At what biaxial strain in the (001) plane does the mean nearest-neighbour distance of Si5Ge7 (Cm) reach 2.362 Å, to within 0.002 Å? This question is addressed here by calculations with PBEsol in GPAW 26.7.0. The set of settings at which calculations were possible is limited to -3.6, -2.4, -1.2 and 0 %.

The first calculation, at 0 %, gives 2.386 Å. The value obtained so far is too high. Since stretching a crystal usually moves its atoms apart, the next run uses −1.2 %, which gives 2.373 Å. Drawing a straight line through the two most recent results suggests about −2.2 %. The run is therefore made at −2.4 %, the nearest available setting, and yields 2.361 Å. Since this agrees with the target of 2.362 Å to within the tolerance, the search concludes after three runs.